**Which biaxial strain in the (001) plane gives TaNb2WC4 (Pmm2) the desired volume per atom**

We seek the biaxial strain in the (001) plane that brings the volume per atom of TaNb2WC4 (Pmm2) to 11.747 Å³. The tolerance is 0.030 Å³. Calculations use PBEsol in VASP. Calculations are available only at 0, +1.5, +3 and +4.5 %.

Run one uses 0 % and gives 11.063 Å³. The value so far is too low. Since stretching a crystal usually gives it more volume, the next run uses +1.5 %. It gives 11.296 Å³. A straight line through the last two runs reaches the target at about +4.4 %. The nearest available setting is +4.5 %. It gives 11.730 Å³. This value is close enough to 11.747 Å³. The search is complete after three runs.